We want the lattice parameter c of Ce3ZrO8 (C2/m) to come to 6.56 Å, within 0.01 Å, by changing the pressure. Calculations with r2SCAN in the unnamed code show when it does. The choice is limited to 0, 5, 10 and 20 GPa, the only settings at which runs can be made.

A first run at 10 GPa gives 6.46 Å. Because pressure usually shortens the lattice parameters, a value that is too low points to 5 GPa. That run gives 6.51 Å.

Draw a straight line through the last two results: it hits the target near 0.0 GPa. The nearest setting we can use is 0 GPa, and it gives 6.56 Å. The result is within the tolerance, so no more runs are needed. The search took three runs.